Calculations with PBE in VASP determine the biaxial strain in the (001) plane at which the mean nearest-neighbour distance of AlInCdO4 (Imma) comes to 2.031 Å, within 0.001 Å. The accessible settings are limited to -2.4, -1.2, 0, +1.2 and +2.4 %.

A first run at -2.4 % yields 2.022 Å.

So far the value is too low, and stretching a crystal usually moves its atoms apart. This points to -1.2 %, which gives 2.024 Å.

The last two runs, joined by a straight line, reach the target at about +3.0 %. The run at +2.4 %, the nearest setting, yields 2.031 Å.

This meets the target within the tolerance, and no further runs are needed.